Here it is shown how the biaxial strain in the (001) plane can be found at which the volume per atom of NbRu6Mo (P4/mmm) equals 14.297 Å³ to within 0.020 Å³. Each run is a calculation with r2SCAN in VASP. It should be kept in mind that runs are possible at 0, +1, +2 and +3 % and at no other settings.

To begin with, a calculation is made at +3 %. It gives 14.683 Å³. So far the result is too high. It is known that stretching a crystal usually gives it more volume. Accordingly, +2 % is tried next, and 14.564 Å³ is obtained.

A straight line through the last two runs reaches the target at about −0.2 %. The nearest setting available is 0 %, where 14.311 Å³ is obtained. This is within the tolerance, so the search is complete.

All runs described above are listed in the table below, in the order in which they were made.

```
strain (%),volume per atom (Å³)
3,14.683
2,14.564
0,14.311
```